## Finding a crystal with a wanted minimum direct gap among films with (110) faces

The question is which of 11 films with (110) faces reaches a minimum direct gap of 3.1 eV, with a tolerance of 0.1 eV. r2SCAN calculations in the unnamed code test one candidate at a time. The table lists the mean nearest-neighbour distance for each candidate, taken from earlier calculations.

```
candidate,crystal structure,film,mean nearest-neighbour distance (Å)
CuBSe2(110),I-42d,9.3 Å,2.112
V2Cd2O7(110),C2/m,16.6 Å,1.799
Sr2ZnAsP(110),Cmc2_1,12.2 Å,2.632
BaSe(110),rock salt,11.6 Å,3.226
GaAlN2(110),–,"8 Å, Al at the surface",2.039
SiO2(110),rutile,12.0 Å,1.723
SnPbO3(110),Cmcm,6.2 Å,2.073
SrF2(110),fluorite,6.1 Å,2.445
AlAgSe2(110),I-42d,10.7 Å,2.420
LaNbO4(110),C2/c,9.8 Å,1.951
InAs(110),zinc blende,8.7 Å,2.624
```

The choice rests on earlier results for films with (110) faces, in which a larger mean nearest-neighbour distance mostly comes with a smaller minimum direct gap.

Calculated first, GaAlN2(110) gives a minimum direct gap of 2.3 eV. Since the value is too low, V2Cd2O7(110) follows, with its smaller mean nearest-neighbour distance of 1.799 Å. The result is 3.1 eV. It is therefore the crystal that was sought, and no further candidates need checking.